Band gap across crystals of space group C2/m that contain sulfur

This entry looks for a band gap of 3.37 eV, to within 0.10 eV, among 9 crystals of space group C2/m that contain sulfur, calculating one candidate at a time with HSE06 in the unnamed code. No relaxation was part of these runs. The structures had already been relaxed with PBE. For guidance, the table gives the known mean atomic mass of every candidate.

| candidate | mean atomic mass (u) |
|---|---|
| RbKLu2S4 | 75.3 |
| Cr3S4 | 40.6 |
| Pb6Te2SeS3 | 139.5 |
| Ca4NbBiS8 | 51.3 |
| Ca4NbPS8 | 38.6 |
| Ca4NbSbS8 | 45.1 |
| Zr2PtSnS8 | 62.7 |
| RbKHo2S4 | 72.8 |
| Pb2SO5 | 65.8 |

Within crystals of space group C2/m that contain sulfur, earlier results mostly pair a higher mean atomic mass with a larger band gap. The selection follows this. Ca4NbSbS8 is calculated first and gives 0.00 eV. Below target, so the next pick is RbKLu2S4, whose mean atomic mass, 75.3 u, is higher. Result: 3.35 eV. Found it. This crystal meets the tolerance after two runs.